Selecting from crystals that contain indium by minimum direct gap

The aim is to find, among 12 crystals that contain indium, one with a minimum direct gap of 0.55 eV, within 0.06 eV. Candidates are calculated one after another with r2SCAN+D3(BJ)-ATM in the unnamed code.

Known values of the formation energy, from earlier calculations, are listed for each candidate below.

<table>
<tr><th>candidate</th><th>structure</th><th>formation energy (eV/atom)</th></tr>
<tr><td>GaInCu2O4</td><td>C2/m</td><td>-1.4005</td></tr>
<tr><td>GaIn3Se4</td><td>Cm</td><td>-0.6532</td></tr>
<tr><td>In2AsP</td><td>Pmn2_1</td><td>-0.3658</td></tr>
<tr><td>Sc2AlInN4</td><td>Cm</td><td>-1.3847</td></tr>
<tr><td>GaIn4P5</td><td>R3m</td><td>-0.3719</td></tr>
<tr><td>AlGaInP3</td><td>P3m1</td><td>-0.5076</td></tr>
<tr><td>GaInAg2O4</td><td>C2/m</td><td>-1.3195</td></tr>
<tr><td>LiInTe2</td><td>I-42d</td><td>-0.7684</td></tr>
<tr><td>AlGaIn2Sb3As</td><td>Cm</td><td>-0.2601</td></tr>
<tr><td>AgInTe2</td><td>I-42d</td><td>-0.3466</td></tr>
<tr><td>CaInAsO</td><td>P6_3mc</td><td>-1.6471</td></tr>
<tr><td>Ga3InO6</td><td>R-3</td><td>-2.0101</td></tr>
</table>

The search relies on a trend seen in earlier results for crystals that contain indium. Those with a higher formation energy mostly have a smaller minimum direct gap.

1. GaInAg2O4 is calculated first. The result is 1.30 eV.
2. Too high. The search moves to a higher formation energy and takes LiInTe2 (-0.7684 eV/atom). Its result is 1.96 eV.
3. The rule of thumb fails for LiInTe2, whose result moved away from the target. The formation energy is only part of the picture. The search goes on. Since the value is too high, AlGaIn2Sb3As is chosen next for its higher formation energy, -0.2601 eV/atom. It gives 0.46 eV.
4. A linear estimate through the last two points gives a formation energy of about -0.2906 eV/atom. The nearest candidate still untried is AgInTe2, at -0.3466 eV/atom, and it gives 0.58 eV.

The result meets the target value 0.55 eV. This crystal is the one sought, found after four runs.